## Looking through crystals of space group P6/mmm that contain platinum for a given maximum zone-centre phonon frequency without LO shift

Our task is to find, among 11 crystals of space group P6/mmm that contain platinum, a crystal with a maximum zone-centre phonon frequency without LO shift of 268 cm⁻¹, within 20 cm⁻¹. Each candidate gets its own PET-OMat-S calculation in UPET 0.3.1.

Here is the mean nearest-neighbour distance for each candidate, taken from earlier calculations.

| candidate | mean nearest-neighbour distance (Å) |
|---|---|
| Ce2Pt3Ru3B4 | 2.29 |
| YbPt5 | 2.74 |
| HfPt6Si6 | 2.52 |
| LuPt5 | 2.74 |
| NaLaPt10 | 2.76 |
| ThPt5 | 2.78 |
| La2Pt3Ru3B4 | 2.33 |
| AgPt3B | 2.28 |
| GdPt5 | 2.76 |
| Li2Pt | 2.50 |
| ScPt5 | 2.72 |

We lean on a trend from earlier results. In crystals of space group P6/mmm that contain platinum, the ones with a larger mean nearest-neighbour distance mostly show a lower maximum zone-centre phonon frequency without LO shift, and that tells us where to look.

1. The first candidate is Ce2Pt3Ru3B4, which gives 658 cm⁻¹.
2. The result is above the target, so we go for a larger mean nearest-neighbour distance. With YbPt5, at 2.74 Å, we get 243 cm⁻¹.
3. The linear estimate from our last two results points to a mean nearest-neighbour distance of about 2.71 Å. We take ScPt5, nearest at 2.72 Å, and get 256 cm⁻¹.

This crystal fits 268 cm⁻¹, and the search ends here after three runs.